Which of 10 crystals that contain germanium has a minimum direct gap of 3.993 eV, to within 0.100 eV? To answer this, the minimum direct gap is calculated with RPBE in GPAW 26.7.0 for one candidate at a time. Relaxation of the crystal structures was carried out in advance with PBEsol. The following table lists the candidates together with their known mean atomic mass.

| candidate | structure | mean atomic mass (u) |
|---|---|---|
| Si3GeO8 | P2/m | 23.7 |
| Ti2GeSnO6 | Fm-3m | 38.3 |
| ZrHfGeO6 | P3m1 | 48.7 |
| Cd2SiGeO6 | R3 | 42.2 |
| ZnGeP2 | I-42d | 50.0 |
| HfSi2GeO8 | P3m1 | 36.3 |
| SiGeSn4O8 | P3m1 | 50.3 |
| GeSnO4 | P2_1/c | 42.6 |
| GeO2 | P6_222 | 34.9 |
| Si4GeC5 | P3m1 | 24.5 |

The choice is guided by a trend in earlier results for crystals that contain germanium: those with a higher mean atomic mass mostly show a smaller minimum direct gap.

The search begins with ZrHfGeO6, whose minimum direct gap is calculated to be 2.413 eV. Being too low, this value points to a crystal with a lower mean atomic mass. GeO2, with 34.9 u, is calculated next and gives 3.439 eV. A straight line through the last two results places the target at a mean atomic mass of about 27.4 u. Of the remaining candidates, Si4GeC5 comes closest, with 24.5 u, and gives 2.772 eV. With Si4GeC5, the result moves away from the target, in contrast to what the rule of thumb suggests. Since the mean atomic mass is clearly not decisive by itself, the search is continued. To raise the result, the search moves to a lower mean atomic mass, selecting Si3GeO8 (23.7 u). The value obtained is 3.951 eV. This crystal thus satisfies the criterion, and the search ends here.